Which of 8 sheets that contain cadmium reaches an electron affinity of 4.649 eV, within 0.030 eV? To answer this, the electron affinity is calculated with PBE+D3(BJ) in the unnamed code, one candidate after another. Earlier calculations have already provided the mean nearest-neighbour distance for every candidate, and these values are collected below.

| candidate | form | mean nearest-neighbour distance (Å) |
|---|---|---|
| ZnCd3Se4 | 3 layers | 2.622 |
| CdBr2 | turned 180°, Br over a deeper Br | 2.797 |
| CaCdI4 | single layer | 3.041 |
| CaCdBr4 | 2 layers | 2.824 |
| MgCdCl4 | 3 layers | 2.543 |
| CdMoTeO6 | single layer | 1.874 |
| MgCdI4 | 2 layers | 2.938 |
| CdCl2 | 3 layers | 2.492 |

The choice of candidates is guided by earlier results for sheets that contain cadmium, in which the electron affinity is mostly smaller where the mean nearest-neighbour distance is larger.

For the first candidate, MgCdI4, the result is 3.945 eV.

Since this is too low, a crystal with a smaller mean nearest-neighbour distance is taken next: CdCl2, with a mean nearest-neighbour distance of 2.492 Å, which gives 4.627 eV.

The search therefore ends with this crystal, which matches the target of 4.649 eV after two runs.